Question for this entry: which of the 13 crystals that contain gallium reaches a minimum direct gap of 0.84 eV (within 0.04 eV)? Each candidate gets its own PBE+D3(BJ) calculation in GPAW. Here is the mean nearest-neighbour distance of each candidate, as known from earlier work:

| candidate | mean nearest-neighbour distance (Å) |
|---|---|
| GaIn2P3 (P3m1) | 2.46 |
| GaAs (R-3m) | 2.46 |
| Ga3InSe2S2 (Pm) | 2.42 |
| Ga3InSe4 (Cm) | 2.50 |
| Al3Ga5Te8 (P3m1) | 2.58 |
| Al2GaAs3 (I-4m2) | 2.46 |
| GaIn3P4 (P-43m) | 2.45 |
| GaS (P6_3mc) | 2.36 |
| GaInS2 (P6_3mc) | 2.44 |
| Ga2In4TeSe5 (Cm) | 2.60 |
| Al2GaIn9Te3Se9 (P31m) | 2.64 |
| Al2GaSb3 (I-4m2) | 2.66 |
| GaIn5Se5S (P3m1) | 2.61 |

I go by a trend among crystals that contain gallium: a larger mean nearest-neighbour distance usually comes with a smaller minimum direct gap. The first candidate is Ga3InSe4, and its minimum direct gap comes out as 0.58 eV. That is too low, so next is a crystal with a smaller mean nearest-neighbour distance: GaIn3P4, at 2.45 Å. It gives 0.82 eV. Close enough to 0.84 eV. This is the one.